## Finding the pressure that gives Ga3InBiAs3 (Amm2) a desired volume per atom

At which pressure does the volume per atom of Ga3InBiAs3 (Amm2) come to 27.246 Å³, within a tolerance of 0.100 Å³? To answer this, a series of SevenNet-0 calculations was run in SevenNet. Calculations are available only at 0, 1, 2, 3 and 4 GPa, so the answer can be given only in terms of these settings.

A first calculation at 0 GPa gives a value of 27.494 Å³. The value obtained so far is too high, and since pressure lowers the volume per atom, the next run was placed at 2 GPa, which gave 26.417 Å³. The results at 0 GPa and 2 GPa bracket the target, and the next run accordingly uses 1 GPa, which lies between them. It yields 26.927 Å³. Since the target of 27.246 Å³ falls between the results at 0 GPa and 1 GPa, two adjacent settings, and neither is within the tolerance, the search concludes without a match. The nearer of the two is 0 GPa, which gave 27.494 Å³, and a linear interpolation suggests that the target would be reached near 0.4 GPa.